Ionisation energy among films that contain barium

Goal: among 13 films that contain barium, find one with an ionisation energy of 7.6 eV, within 0.1 eV. Ionisation energy is calculated one candidate at a time with PBE in SIESTA 5.4.2. Band gap of the candidates, from earlier calculations:

| candidate | crystal structure | film | band gap (eV) |
|---|---|---|---|
| BaGa2As2(010) | P2_1/c | 20.2 Å | 0.67 |
| Ba2LaTaO6(010) | C2/m | 6.1 Å | 2.57 |
| BaTe(110) | rock salt | 4.9 Å | 3.01 |
| BaCl2(010) | Pnma | 4.7 Å | 6.07 |
| Ba2CuO3(010) | Immm | 8.2 Å | 0.49 |
| BaMgAg2O4(001) | – | 9 Å, Mg at the surface | 0.43 |
| BaSrCuO3(010) | Imm2 | 8.1 Å | 0.51 |
| BaTa2O6(100) | Pbam | 9.1 Å | 2.65 |
| BaSr2PbO4(11-20) | – | 8 Å, Pb at the surface | 2.53 |
| Ba2SnO4(001) | I4/mmm | 6.6 Å | 2.43 |
| BaWO4(001) | I4_1/a | 12.9 Å | 4.41 |
| BaSiN2(001) | Cmce | 3.8 Å | 1.62 |
| BaSnO2(010) | P2_1/c | 5.5 Å | 2.82 |

The choice follows a trend seen before in films that contain barium. A larger band gap there mostly means a higher ionisation energy.

Ba2CuO3(010) is run first and gives 2.8 eV.

The result is below target, so BaCl2(010), with a larger band gap of 6.07 eV, is next. It gives 7.6 eV.

Result for BaCl2(010), 7.6 eV, satisfies the target of 7.6 eV after two runs.